To find a maximum zone-centre phonon frequency without LO shift of 248.48 cm⁻¹, within 10.00 cm⁻¹, among 8 crystals of space group Pm-3m that contain tin, we calculate the maximum zone-centre phonon frequency without LO shift of single candidates in turn, with SevenNet-0 in SevenNet. Earlier calculations give the following values of mean nearest-neighbour distance for the candidates.

```
candidate  mean nearest-neighbour distance (Å)
Ca3SnO                                   2.622
MnSn3Te4                                 3.146
SrSn3Te4                                 3.279
Ca3SnS                                   2.867
Fe13Sn3                                  2.477
Mg3SnO4                                  2.291
Ca3SnSe                                  2.935
ZnSn3Te4                                 3.124
```

Earlier results for crystals of space group Pm-3m that contain tin show that those with a larger mean nearest-neighbour distance mostly have a lower maximum zone-centre phonon frequency without LO shift. We use this to guide the choice.

Our first candidate, Ca3SnO, has a maximum zone-centre phonon frequency without LO shift of 236.45 cm⁻¹. Too low, then, and so the next candidate should have a smaller mean nearest-neighbour distance. We take Fe13Sn3 (2.477 Å) and find 246.14 cm⁻¹. That is close enough to the target of 248.48 cm⁻¹, so this crystal is our answer.